## Screening films that contain iron by net spin moment per atom

Which of 14 films that contain iron reaches a net spin moment per atom of 1.78 μB, within 0.06 μB, is settled by calculation. With LDA in SIESTA, the candidates are treated one at a time.

Previous calculations provide the mean nearest-neighbour distance for all candidates. They are shown in the table that follows.

| candidate | crystal structure | film | mean nearest-neighbour distance (Å) |
|---|---|---|---|
| FeNi(110) | P4/mmm | 3.5 Å | 2.3558 |
| Fe4Co(001) | I4/mmm | 7.0 Å | 2.3805 |
| LiCdFe2As2(100) | – | 8 Å, Cd at the surface | 2.4317 |
| Fe2Co3Mo(010) | – | 12 Å, Mo at the surface | 2.3877 |
| Fe2PdPt(110) | Pmmm | 6.5 Å | 2.5670 |
| FeNiPd(010) | Imm2 | 7.0 Å | 2.4365 |
| Fe2Co3W(010) | – | 12 Å, W at the surface | 2.3945 |
| Al5Fe2Ni7(110) | – | 14 Å, Fe at the surface | 2.4054 |
| FeRu(110) | – | 8 Å, Ru at the surface | 2.4663 |
| Fe2RuOs(110) | – | 8 Å, Os at the surface | 2.4967 |
| HfFe2Ni2W(100) | – | 8 Å, Fe at the surface | 2.4747 |
| MnFe2Co3(010) | – | 12 Å, Mn at the surface | 2.3583 |
| Mn2Fe3Ni5(110) | – | 9 Å, Mn at the surface | 2.4095 |
| AlFeRh2(110) | – | 8 Å, Fe at the surface | 2.4969 |

For films that contain iron, previous results indicate that the mean nearest-neighbour distance and the net spin moment per atom tend to move in opposite directions, those with a larger mean nearest-neighbour distance mostly having a smaller net spin moment per atom. We use this to pick candidates.

The search starts with Fe4Co(001). Its net spin moment per atom is 2.47 μB. Too high. Following the rule of thumb, we choose FeNiPd(010), whose mean nearest-neighbour distance of 2.4365 Å is larger, and find 1.31 μB. The two latest results, taken on a straight line, point to a mean nearest-neighbour distance of roughly 2.4138 Å. We choose Mn2Fe3Ni5(110), whose mean nearest-neighbour distance of 2.4095 Å is the nearest remaining, and obtain 1.73 μB. Its result lies within the tolerance of the target, so this is the crystal sought, found after three runs.